Among 14 crystals that contain aluminium, one with a bulk modulus of 46.7 GPa, within 3.0 GPa, is sought. Candidates are calculated one at a time with PET-OMAD-S in UPET 0.3.1.

The table below lists the formation energy of every candidate, taken from earlier calculations.

\begin{tabular}{lrr}
\hline
candidate & structure & formation energy (eV/atom) \\
\hline
Al3As2P & P3m1 & -0.471 \\
LiAl2Ru & Heusler & -0.465 \\
AlGa5In2P8 & P3m1 & -0.343 \\
Al2Ga4P3N3 & P3m1 & -0.479 \\
Al3In3As5P & P3m1 & -0.301 \\
AlIn2SbAs2 & Cm & -0.197 \\
Ti4AlInC2 & P-6m2 & -0.758 \\
AlGa4In3Sb8 & Pm & -0.085 \\
AlIn2SbAs2 & Imm2 & -0.182 \\
Al5InAs3P3 & P1 & -0.442 \\
TiAl3C3 & P6\_3/mmc & -0.287 \\
Al5AsP4 & I-4m2 & -0.538 \\
Al2Ga4As3P3 & P3m1 & -0.383 \\
LiAl3Ag2Te6 & P31m & -0.332 \\
\hline
\end{tabular}

For crystals that contain aluminium, earlier results show that a higher formation energy mostly goes with a lower bulk modulus, and this guides the choice.

The first candidate is Al3In3As5P, with a bulk modulus of 61.5 GPa. Since the result is too high, AlIn2SbAs2 (Cm) is taken next, with its higher formation energy of -0.197 eV/atom. It gives 52.7 GPa. A straight line through the two latest results suggests a formation energy near -0.126 eV/atom. The remaining crystal closest to it is AlGa4In3Sb8 (-0.085 eV/atom), with a result of 44.7 GPa. The crystal sought is thus found, its value meeting the target of 46.7 GPa within the tolerance.